Tuning the minimum direct gap of ZnSiN2 (P3m1) through the biaxial strain in the (10-10) plane

Aim: find the biaxial strain in the (10-10) plane at which ZnSiN2 (P3m1) has a minimum direct gap of 0.899 eV, within 0.008 eV, using PBE+D3(BJ) in CP2K. We can run at -1, 0, +1 and +2 % only.

The search starts at 0 %, which gives 0.873 eV. This is below the target. With a single run the direction is unclear, so +2 % is tried next: 0.659 eV. The last step moved away from the target, so the search turns to −1 %, on the other side. It gives 0.894 eV. This meets the target of 0.899 eV within tolerance, and no further runs are needed.